Among 12 crystals of three elements, one is sought whose volume per atom equals 21.161 Å³ to within 0.400 Å³. Candidates are calculated one by one with PBEsol in VASP.

The mean atomic mass of each candidate is already known and is listed below.

```
candidate  structure  mean atomic mass (u)
TaNb2Ru9       P-3m1                106.37
Co2Ni5Pt        Cmmm                 75.80
Cr2MoO9         Cmmm                 28.66
Sc4InN5         I4/m                 36.47
HgPdS2          P3m1                 92.78
TiTa3C4         C2/m                 79.85
Mg5CdO6           R3                 27.49
Ti2FeCo      Heusler                 52.63
ZrCuPb2       P4/nmm                142.29
Ba3TeO2       I4/mmm                 95.26
MgCu2O3       Cmc2_1                 33.23
LiDySe2         R-3m                 81.85
```

For crystals of three elements, earlier results indicate that the volume per atom is mostly larger where the mean atomic mass is higher. This serves as a guide.

1. The first candidate is Ti2FeCo. Its volume per atom comes out as 12.519 Å³.
2. This is too low, so a crystal with a higher mean atomic mass is next: TaNb2Ru9, with 106.37 u. It gives 14.284 Å³.
3. The result falls short of the target. The next candidate should have a higher mean atomic mass, and ZrCuPb2, at 142.29 u, is chosen. It yields 21.157 Å³.

The search is complete. This crystal is the one that was looked for.